Aim: to find the biaxial strain in the (0001) plane at which the minimum direct gap of GaSe (P6_3/mmc) reaches 1.13 eV, within 0.06 eV. Method: HSE06 calculations in VASP 6.6.1. Structural relaxation preceded these calculations and was done with PBE+D3(BJ). The protocol allows calculations at -2.4, -1.2, 0, +1.2 and +2.4 % and at no intermediate or further settings.

The first run is made at 0 % and gives 1.71 eV. The result lies above the target. A single run cannot indicate the direction of change, so a second is made at −2.4 %, returning 2.33 eV. A straight line through the last two runs reaches the target at about +2.2 %. The nearest available setting is +2.4 %, which gives 1.13 eV. With this result inside the tolerance, the search is concluded.